Cr2Se3 (R-3): adjusting biaxial strain in the (0001) plane to reach a required mean nearest-neighbour distance

Problem: determine the biaxial strain in the (0001) plane that gives Cr2Se3 (R-3) a mean nearest-neighbour distance of 2.522 Å ± 0.002 Å. Method: SevenNet-l3i5, as run in SevenNet. Only the settings -1.2, 0, +1.2 and +2.4 % can be computed.

Starting at 0 %, the calculation gives 2.528 Å.

So far the value is too high. It is known that stretching a crystal usually moves its atoms apart. The search therefore moves to -1.2 %, with the result 2.519 Å.

Neither -1.2 % nor 0 % gives a result within the tolerance, although these neighbouring settings bracket the target of 2.522 Å. Of the two, -1.2 % is closer, with 2.519 Å. Interpolating linearly between them gives about -0.8 % for the target.